# Dependence of the lattice parameter c of Co4RuSi10 (C2/m) on pressure

Calculations with PBE in VASP are used to find the pressure at which Co4RuSi10 (C2/m) has a lattice parameter c of 9.173 Å, within 0.008 Å. Runs are restricted to 0, 2, 4 and 8 GPa.

At 8 GPa, a value of 9.052 Å is obtained in the first run.
Because pressure usually shortens the lattice parameters, and the value so far is too low, the search was moved to 2 GPa. A value of 9.171 Å was found.
With this, 9.173 Å is reached within the tolerance, and no further setting is tried.